At which pressure does the minimum optical phonon frequency of NaYS2 (R-3m) reach 130.0 cm⁻¹, within 0.8 cm⁻¹? This is answered with PBEsol calculations in VASP. The accessible settings are limited to 0, 0.5, 1 and 2 GPa, and no intermediate values can be run.

The search starts at 0 GPa, which gives 128.2 cm⁻¹. With the first run at the end of the available range and its result too low, all remaining candidates lie on one side. 1 GPa is tried next and gives 135.8 cm⁻¹. Between 0 GPa and 1 GPa the target is crossed, so a run at 0.5 GPa follows, giving 132.0 cm⁻¹. Since 0 GPa and 0.5 GPa are adjacent settings whose results enclose the target of 130.0 cm⁻¹, no further setting can be tried, and neither result is within the tolerance. The closest value is 128.2 cm⁻¹, from 0 GPa. By linear interpolation, the target would be reached at about 0.24 GPa.